The question here is simple: which biaxial strain in the (10-10) plane gives Al2GaSb3 (P3m1) a volume per atom of 28.819 Å³, to within 0.040 Å³? We answer it step by step with PET-OMAD-S+D3(BJ) calculations in UPET. We are limited to a fixed set of settings here, namely 0, +0.8, +1.6 and +2.4 %, so no other values can be chosen.

At 0 %, the first run comes out at 27.969 Å³. At the moment the value is too low. It helps to recall that stretching a crystal usually gives it more volume. Following this, we choose +0.8 %, and the result is 28.255 Å³.

The last two runs define a straight line, which crosses the target near +2.38 %. The closest setting on offer is +2.4 %. It gives 28.838 Å³. This is near enough to 28.819 Å³, so we stop after three runs.

Here, in order, is the full list of runs that we have just worked through.

```
strain (%)  volume per atom (Å³)
0                         27.969
0.8                       28.255
2.4                       28.838
```